Screening crystals of three elements by Debye temperature

We look for a Debye temperature of 347.9 K, within 10.0 K, among 9 crystals of three elements. The candidates are calculated one after the other with LDA, run in CP2K 2026.2. We start from values found in earlier calculations. The following table gives the volume per atom for each candidate.

```
candidate	structure	volume per atom (Å³)
ZnCd2Te3	P3m1	31.428
Ni3Sn2Bi2	Cm	18.419
Sc3SnB	Pm-3m	18.844
ZrGeO4	Cmmm	10.821
Hg2SeS	R-3m	21.058
Zn4TeSe3	P3m1	23.174
AlCuAg	P3m1	14.177
Si6SnC	R3m	18.096
Sb4TeSe5	Cm	26.653
```

Earlier results for crystals of three elements show that those with a larger volume per atom mostly have a lower Debye temperature. We use this to guide the choice. The search opens with Hg2SeS, whose Debye temperature turns out to be 194.6 K. That is too low, so next we pick a crystal with a smaller volume per atom: AlCuAg, at 14.177 Å³. It gives 317.4 K. From the last two points, a straight line gives a volume per atom of about 12.468 Å³ for the target. We pick ZrGeO4, whose volume per atom of 10.821 Å³ is nearest, and obtain 657.2 K. The search ends here without a match. Judging by the results so far and the rule that guided the search, the wanted crystal should have a volume per atom between 10.821 Å³ and 14.177 Å³. None of the untried candidates falls in that range. The closest result came from AlCuAg, at 317.4 K.